# Tuning the minimum direct gap of Cs3Sb (Fm-3m) by biaxial strain in the (110) plane

The question is at which biaxial strain in the (110) plane the minimum direct gap of Cs3Sb (Fm-3m) comes to 2.56 eV to within 0.01 eV. It is answered by calculations with GLLB-SC in GPAW. Geometries were taken from a prior relaxation with PBE. The available settings are limited to 0, +0.8, +1.6 and +2.4 %, and each run uses one of these.

The first run is made at 0 % and gives 2.69 eV. The first run used an end setting of the range and its result was too high, so only settings on one side remain. The next is +1.6 %, which gives 2.56 eV. This meets the target of 2.56 eV within the tolerance, and the search stops here.